Target: a volume per atom of 16.28 Å³, tolerance 0.30 Å³, among 15 crystals of the Cu3Au type. The calculations use PBEsol+D4 in GPAW and treat one candidate at a time. The mean atomic mass of every candidate is already known:

| candidate | mean atomic mass (u) |
|---|---|
| MnPt3 | 160.04 |
| In3Sb | 116.55 |
| CoPd3 | 94.55 |
| Al3Cu | 36.12 |
| TiRh3 | 89.15 |
| NbRu3 | 99.03 |
| InAg3 | 109.61 |
| Fe3Ge | 60.04 |
| Ni3Pt | 92.79 |
| NiPt3 | 160.98 |
| AlCo3 | 50.95 |
| Co3W | 90.16 |
| Cu3Pd | 74.26 |
| Ni3Si | 51.04 |
| PtMo3 | 120.73 |

Earlier results on crystals of the Cu3Au type guide the selection. Where the mean atomic mass is higher, the volume per atom is mostly larger as well.

1. The first candidate is Ni3Si, with a volume per atom of 10.33 Å³.
2. The value is too low. Next comes In3Sb, with a higher mean atomic mass of 116.55 u, and it gives 25.48 Å³.
3. A straight line through the last two results puts the target at a mean atomic mass of about 76.77 u. Of the remaining candidates, Cu3Pd comes closest (74.26 u) and gives 12.07 Å³.
4. The last two results, joined by a straight line, call for a mean atomic mass near 87.54 u. Among the candidates left, TiRh3 at 89.15 u comes nearest and gives 13.57 Å³.
5. That is too low, so the next candidate has a higher mean atomic mass: InAg3, at 109.61 u. It gives 17.25 Å³.
6. The linear estimate from the last two results is a mean atomic mass of about 104.22 u. The nearest remaining candidate is NbRu3, at 99.03 u, which gives 14.09 Å³.

No candidate is left to try in the range that matters. The rule guiding the search, together with the results so far, puts the mean atomic mass of the wanted crystal between 99.03 u and 109.61 u. The closest value so far is 17.25 Å³, for InAg3. The search ends here.